Question: at which share of Se replaced by S does the mean nearest-neighbour distance of Sn2Pb3Te3Se2 (Imm2) reach 3.066 Å, within 0.003 Å? The answer is obtained from PBEsol calculations in VASP 6.6.1. Calculations are available only at 0, 25, 50, 75 and 100 %.

The first run, at 100 %, gives 2.997 Å.
The value from the first run, taken at the outermost setting, was too low. This left one side of the range open, and 50 % was tried next, with the result 3.016 Å.
The last step went in the right direction but not far enough. The next run, at 25 %, gives 3.040 Å.
The target has not yet been reached in this direction. At 0 %, further on, the value is 3.065 Å.
This meets the target within the tolerance. No further runs were made.